# Tuning ScIn3O6 (R3) to a target elastic constant C11 by way of the share of In replaced by Ga

Goal: find the share of In replaced by Ga at which the elastic constant C11 of ScIn3O6 (R3) reaches 313.66 GPa, within 3.00 GPa. Calculations with SevenNet-l3i5 in SevenNet 0.13.0 answer this. Runs are possible only at 0, 33.3, 66.7 and 100 %.

The first run, at 0 %, gives 259.41 GPa. The first run used an extreme setting and gave a value that is too low, so only settings on one side remain. Next is 33.3 %, which gives 279.29 GPa.

The last two runs give a linear estimate of about 91 %. Nearest available: 100 %, with 314.93 GPa. Target reached within the tolerance after three runs, so no further runs are needed.

Full run list, in order:

| share replaced (%) | C11 (GPa) |
|---|---|
| 0 | 259.41 |
| 33.3 | 279.29 |
| 100 | 314.93 |